This section searches 9 crystals that contain indium for one whose band gap is 0.835 eV, within 0.050 eV. Each candidate is calculated separately with r2SCAN in VASP 6.6.1. The structures used here had been relaxed previously with a separate method, LDA. The table below lists each candidate together with its mean atomic mass, which is already known.

\begin{tabular}{lrr}
\hline
candidate & structure & mean atomic mass (u) \\
\hline
ScAlGaInO6 & R3 & 35 \\
La2Sc2InN5 & C2/m & 55 \\
Ga2InAs3 & Imm2 & 80 \\
Y6InPbC2 & P4/mmm & 88 \\
GaInBiAs & P3m1 & 117 \\
AlIn3B2N6 & P31m & 40 \\
InAs & zinc blende & 95 \\
Sc2InN3 & I4/mmm & 41 \\
In4As3P & Pmm2 & 89 \\
\hline
\end{tabular}

Previous results for crystals that contain indium show mean atomic mass and band gap varying in opposite directions in most cases, those with a higher mean atomic mass having a smaller band gap. This was used to direct the search. The first candidate is AlIn3B2N6, with a calculated band gap of 1.270 eV. Since the result is too high, La2Sc2InN5 is chosen next for its higher mean atomic mass of 55 u. Its calculated value is 0.694 eV. The value falls short of the target. The next candidate therefore has a lower mean atomic mass: Sc2InN3, at 41 u, which gives 0.841 eV. Its value lies within the tolerance, and it is thus the crystal sought.